Screening crystals of two elements for a chosen minimum optical phonon frequency

With SevenNet-0+D3(BJ) in SevenNet, the minimum optical phonon frequency of 15 crystals of two elements is calculated in turn to find one within 9.00 cm⁻¹ of 137.03 cm⁻¹.

The mean atomic mass of each candidate is already known:

| candidate | structure | mean atomic mass (u) |
|---|---|---|
| GaSe | P-6m2 | 74.35 |
| GaSe | C2/m | 74.35 |
| AlSe | C2/m | 52.98 |
| ZnTe | P6_422 | 96.49 |
| Mg3Sb2 | P-3m1 | 63.29 |
| MoO2 | R3m | 42.65 |
| Ge3N4 | I-43d | 39.13 |
| SnSe2 | CdI2 type | 92.22 |
| HfSe2 | CdI2 type | 112.14 |
| Sb2Te3 | R-3m | 125.26 |
| H4C5 | P2_1/c | 7.12 |
| Si3N4 | I-43d | 20.04 |
| SiS2 | CdI2 type | 30.74 |
| InSe | R3m | 96.90 |
| ZrSe2 | CdI2 type | 83.06 |

Earlier results for crystals of two elements show that those with a higher mean atomic mass mostly have lower values of minimum optical phonon frequency. This guides the choice.

The first result, for ZrSe2, is 120.19 cm⁻¹. Too low. Moving to a lower mean atomic mass, the next candidate is GaSe (P-6m2) (74.35 u), which yields 18.48 cm⁻¹. The step to GaSe (P-6m2) went away from the target despite the rule of thumb. Since the mean atomic mass is not all that counts, the search goes on. A candidate with a lower mean atomic mass should bring the value up. The next one is Ge3N4, whose mean atomic mass is 39.13 u, and it gives 132.49 cm⁻¹. Being close enough to 137.03 cm⁻¹, this crystal ends the search.